For MoSe2 (P6_3/mmc), we look for the biaxial strain in the (11-20) plane that brings the volume per atom to 19.888 Å³, allowing a deviation of 0.050 Å³, and we do so by running PET-OMat-S+D3(BJ) calculations in UPET. In answering this, we are restricted to the settings at which a run can be made, namely 0, +0.8, +1.6 and +2.4 %.

The first run, at +2.4 %, gives 20.586 Å³.

We know that stretching a crystal usually gives it more volume. With the current value too high, this points us toward +1.6 %, and the run there gives 20.311 Å³.

A straight line through the last two runs reaches the target at about +0.37 %. The nearest available setting is 0 %, which gives 19.785 Å³.

The results at 0 % and +1.6 % bracket the target. We therefore run at +0.8 %, between the two, and obtain 20.043 Å³.

No available setting meets the target of 19.888 Å³. It lies between the results for 0 % and +0.8 %, which are neighbours, but both miss the tolerance. Of these, 0 % comes closest with 19.785 Å³, and linear interpolation places the target at about +0.32 %.